## A search over the biaxial strain in the (001) plane for a target density in Mg4ZnO5 (I4/mmm)

For Mg4ZnO5 (I4/mmm), the task is to find the biaxial strain in the (001) plane at which the density comes to 4.122 g/cm³, give or take 0.010 g/cm³. The runs were done with PET-OMat-S+D3(BJ) in UPET. Keep in mind that we can only run the calculations at -1.2, 0, +1.2 and +2.4 %, so the answer has to be one of those settings.

Starting at 0 %, the value is 4.252 g/cm³.

The current result is too high, and stretching a crystal usually lowers its density. Putting those two together, the next setting to try was +1.2 %. It gave 4.187 g/cm³.

A straight line through the last two runs reaches the target at about +2.4 %. The nearest setting available is +2.4 %, which gives 4.121 g/cm³.

That is within the tolerance, so the search stops here.